The aim is to find the share of As replaced by N at which GaAs (zinc blende) has a volume per atom of 16.392 Å³, to within 0.600 Å³. The runs use r2SCAN in VASP. The choice is limited to 0, 25, 50, 75 and 100 %. Settings in between can't be run.

Run one is at 0 % and yields 22.762 Å³. Too high on the first run, at the edge of the range. Only one direction is left to search. With 25 %, the result is 19.441 Å³. A linear estimate from the last two points puts the target near 48 %. We run the closest available setting, 50 %, and get 16.494 Å³. That is within the tolerance, so the search stops here.